**Selecting a crystal from crystals of space group P3m1 that contain sulfur by its minimum optical phonon frequency**

Here 13 crystals of space group P3m1 that contain sulfur are screened for a minimum optical phonon frequency of 116 cm⁻¹, within 4 cm⁻¹. The minimum optical phonon frequency of each candidate is computed separately with rVV10 in VASP 6.6.1.

The volume per atom of each candidate is known from earlier calculations. The following table lists these values.

| candidate | volume per atom (Å³) |
|---|---|
| HfTeS | 27.0 |
| TiSeS | 21.1 |
| HfSeS | 24.2 |
| TiTeS | 23.9 |
| WTeS | 22.4 |
| Mo2TeSeS2 | 21.1 |
| Al4TeSeS2 | 25.4 |
| MoSeS | 19.7 |
| WMoTe3S | 24.4 |
| ZrSeS | 24.6 |
| Ga4TeSeS2 | 25.5 |
| GaIn3Se3S | 28.8 |
| TiSnSe2S2 | 23.4 |

Earlier results for crystals of space group P3m1 that contain sulfur show that those with a larger volume per atom mostly have a lower minimum optical phonon frequency. This guides the choice of candidates. MoSeS is calculated first. The result is 136 cm⁻¹. Since the result lies above the target, a crystal with a larger volume per atom is taken next: TiSeS, at 21.1 Å³, which gives 118 cm⁻¹. With this result, the target of 116 cm⁻¹ is met within the tolerance. The crystal sought has thus been found.